At which pressure does the maximum zone-centre phonon frequency without LO shift of AlGa (P4/mmm) reach 267.60 cm⁻¹, within 2.00 cm⁻¹? PBE calculations in VASP answer this. Calculations are limited to the settings 0, 2, 4, 6 and 8 GPa.

The first run, at 4 GPa, gives 257.51 cm⁻¹. Too low. With a single point the direction is unknown, so we try 8 GPa, which gives 278.32 cm⁻¹.

A linear estimate based on the last two runs gives about 5.9 GPa. The closest setting available is 6 GPa, with 268.18 cm⁻¹. The result is close enough to 267.60 cm⁻¹, and the search ends here.